**Screening crystals that contain scandium for a given c-axis product of resistivity and mean free path**

Which of 9 crystals that contain scandium has a c-axis product of resistivity and mean free path of 15.3 ×10⁻¹⁶ Ω m², within 1.0 ×10⁻¹⁶ Ω m²? The c-axis product of resistivity and mean free path is calculated with r2SCAN in the unnamed code, one candidate at a time. Earlier calculations give the volume per atom of each candidate:

```
candidate         volume per atom (Å³)
Sc2N (I4_1/amd)                 15.970
ScTiSi (P4/nmm)                 18.124
Sc2BC2 (I4/mmm)                 11.843
Sc2GeTe (R-3m)                  23.392
ScZrN2 (R-3m)                   11.708
ScP2 (P6/mmm)                   16.628
Sc2SeS (R-3m)                   19.016
Sc2GaC2 (I4/mmm)                13.744
Sc2AlC2 (I4/mmm)                13.763
```

Among crystals that contain scandium, a larger volume per atom has mostly gone with a larger c-axis product of resistivity and mean free path in earlier results. The search uses this as a guide. The search starts with Sc2GeTe, which gives 66.2 ×10⁻¹⁶ Ω m². The value is too high. The candidate Sc2GaC2 has a smaller volume per atom, 13.744 Å³, and its result is 16.0 ×10⁻¹⁶ Ω m². With this result inside the tolerance, the crystal is identified and the search is complete after two runs.